A search was made among 10 crystals that contain barium for a shear modulus of 103 GPa, within 4 GPa, with each candidate calculated in turn using r2SCAN in the unnamed plane-wave code.

The following table records the formation energy of the candidates, taken from calculations made earlier.

| candidate | formation energy (eV/atom) |
|---|---|
| BaTiO3 (cubic perovskite) | −3.4035 |
| Ba2Fe2Se2Cl2O (I4/mmm) | −1.7201 |
| BaSrPCl (P4/mmm) | −1.8818 |
| Ba8As4H2O (I4/mmm) | −1.3967 |
| Ba3ZrSn2O9 (P-3m1) | −2.8612 |
| BaSrHf2O6 (Cmmm) | −3.6348 |
| BaWO4 (I4_1/a) | −2.8761 |
| Ba2LaSbO6 (R-3) | −2.8638 |
| BaSrHfTiO6 (Pmmm) | −3.5182 |
| BaPbO3 (cubic perovskite) | −1.8992 |

The choice of candidates was guided by earlier results for crystals that contain barium, in which the shear modulus was mostly lower where the formation energy was higher.

BaWO4 was calculated first, and its shear modulus was found to be 26 GPa. As the value fell short of the target, the next candidate was BaSrHf2O6, whose formation energy was lower at −3.6348 eV/atom. The result was 104 GPa. With this result the search was complete, as the crystal met the target.